Which of 8 crystals of space group C2/c that contain oxygen reaches a minimum direct gap of 5.27 eV, within 0.08 eV? We answer by computing candidates in turn with PBE in CP2K. The crystal structures were relaxed beforehand with r2SCAN.

For guidance, the known mean atomic mass of each candidate appears below.

```
candidate  mean atomic mass (u)
NaMgAlO3                  20.38
ScAlO3                    23.99
Al2SiO5                   20.26
Si2GeO6                   24.98
Si2SnO6                   30.10
TiSi2O6                   22.23
Al2Si2O7                  20.19
MgSiO3                    20.08
```

Previous results on crystals of space group C2/c that contain oxygen indicate that the minimum direct gap is mostly smaller where the mean atomic mass is higher. The search relies on this trend.

1. Our first candidate, ScAlO3, yields 3.98 eV.
2. This falls short of the target. The next candidate has a lower mean atomic mass. We choose Al2Si2O7, with 20.19 u, which yields 5.28 eV.

It matches 5.27 eV within the tolerance. The search ends after two runs.